Calculations with PET-MAD-S 1.6 in UPET are used to find the pressure at which NiPt2IrSi2 (R-3m) has a lattice parameter c of 28.102 Å. A deviation of up to 0.040 Å is accepted. The search is limited to the settings 0, 2, 4 and 8 GPa, since runs are possible there and nowhere else.

At 0 GPa, the first value is 27.246 Å.

The first result, from a setting at the edge of the range, falls short of the target. What is left lies on one side of that setting. The run with 2 GPa follows, and its result is 27.494 Å.

A linear estimate from the last two runs points to about 6.9 GPa. The closest setting on offer is 8 GPa. It gives 28.089 Å.

This is within the tolerance, and the search ends after three runs.